Screening crystals that contain aluminium for a chosen band gap

I look among 11 crystals that contain aluminium for one with a band gap of 5.61 eV, to within 0.08 eV. Each candidate is calculated in turn with r2SCAN in VASP.

From earlier calculations I already have the formation energy of each candidate:

| candidate | structure | formation energy (eV/atom) |
|---|---|---|
| MgZn5Al4N8 | C2 | −0.75 |
| NbAlWC | P6_3mc | −0.33 |
| Al2O3 | Cmcm | −3.08 |
| Al3Ga2In2P7 | I-4m2 | −0.56 |
| Al3GaIn2Sb3As3 | Cm | −0.32 |
| Al3GaSb2As2 | Cmm2 | −0.38 |
| Al3CuPt | P3m1 | −0.67 |
| MnAl2Re3 | Amm2 | −0.21 |
| AlIn6Sb7 | R3m | −0.24 |
| LuAl2CNO | R-3m | −1.81 |
| Al2Ga2SbP3 | Amm2 | −0.46 |

Earlier results for crystals that contain aluminium show that those with a higher formation energy mostly have a smaller band gap. I use this to choose the next candidate. The first crystal I calculate is AlIn6Sb7, with a band gap of 0.22 eV. Below target, so I go to LuAl2CNO, with a lower formation energy of −1.81 eV/atom, and get 0.58 eV. Too low. I switch to a lower formation energy, choosing Al2O3 at −3.08 eV/atom: 5.61 eV. This crystal meets the target of 5.61 eV, and the search is over.